Band gap of Li6BrClO2 (P4/mmm) as a function of strain along [001] under uniaxial stress

We asked at which strain along [001] under uniaxial stress the band gap of Li6BrClO2 (P4/mmm) reaches 4.466 eV, to within 0.010 eV, and answered this with PBE calculations in VASP. Only the settings 0, +1.2, +2.4 and +3.6 % are accessible in these calculations.

Starting at +3.6 %, we obtain 4.396 eV.
Because the first run was made at an extreme setting and its value came out too low, the search can move in one direction only. With +1.2 %, the result is 4.532 eV.
Fitting a straight line to the last two points gives an estimate of about +2.4 %. The next run is at the nearest available setting, +2.4 %, and gives 4.461 eV.
This is within the tolerance of the target, and the search ends here.